The question is which of 9 crystals of the CsCl type that contain silicon has a formation energy of -0.099 eV/atom, within 0.020 eV/atom. We calculate the formation energy with PET-OMat-S in UPET, one candidate at a time. Each candidate's mean nearest-neighbour distance is already known from earlier calculations, and the table shows them.

| candidate | mean nearest-neighbour distance (Å) |
|---|---|
| NiSi | 2.445 |
| FeSi | 2.386 |
| TaSi | 2.731 |
| CoSi | 2.412 |
| SiSn | 3.035 |
| PtSi | 2.663 |
| RuSi | 2.543 |
| MoSi | 2.637 |
| PdSi | 2.646 |

We can lean on what is known for crystals of the CsCl type that contain silicon. There, those with a larger mean nearest-neighbour distance have mostly shown a higher formation energy, and this guides the choice.

We start with PtSi, and its formation energy comes out at -0.213 eV/atom.

The value is below the target, so we move to TaSi, with its larger mean nearest-neighbour distance of 2.731 Å. It gives -0.082 eV/atom.

That meets the target of -0.099 eV/atom within the tolerance, so this crystal is the answer. The search took two runs.